**Crystals that contain zirconium: selection by elastic constant C11**

Candidates: 11 crystals that contain zirconium. Target elastic constant C11 41.4 GPa ± 10.0 GPa. One calculation per candidate, MACE-MPA-0, MACE 0.3.16.

Known values of volume per atom from previous calculations, per candidate:

```
candidate,structure,volume per atom (Å³)
Ca2ZrHfO6,P4/mmm,14.11
ZrCoNiSi2,I-4m2,13.64
Ba2ZrHfAs4,P4mm,31.40
ZrHfTaN3,P-3m1,11.57
Zr3C,R-3c,18.86
Zr2HfSnSe8,I-4,24.57
Zr3C2N,P-3m1,12.84
ZrHfNbPb3O9,P3m1,14.79
KLaZrO4,P4/nmm,16.54
Zr2CO,R-3m,12.71
ZrHfGeSnO6,R3m,15.01
```

The choice of candidates relies on earlier results for crystals that contain zirconium, in which a larger volume per atom has mostly come with a lower elastic constant C11.

1. The first candidate, Zr2CO, gives 357.4 GPa.
2. Too high, so the search moves to a larger volume per atom. Zr2HfSnSe8, with 24.57 Å³, gives 117.6 GPa.
3. Above target, so larger volume per atom next: Ba2ZrHfAs4, volume per atom 31.40 Å³, gives 36.4 GPa.

This is the crystal sought. Search closed.